Finding the biaxial strain in the (001) plane that gives BaTiO3 (Amm2) a chosen mean nearest-neighbour distance

The aim is to find the biaxial strain in the (001) plane at which the mean nearest-neighbour distance of BaTiO3 (Amm2) reaches 2.0683 Å, within 0.0007 Å. Calculations with PBE in GPAW answer this. The calculations are available only at the following settings: -2.4, -1.2, 0, +1.2 and +2.4 %.

The search begins at 0 %, which gives 2.0711 Å. The last result was too high. The correction follows from the fact that stretching a crystal usually moves its atoms apart. The next run was made at −2.4 %. This gave 2.0587 Å. The runs at −2.4 % and 0 % enclose the target. The intermediate setting −1.2 % gives 2.0682 Å. With this result, the target of 2.0683 Å is met within the tolerance. The search is complete.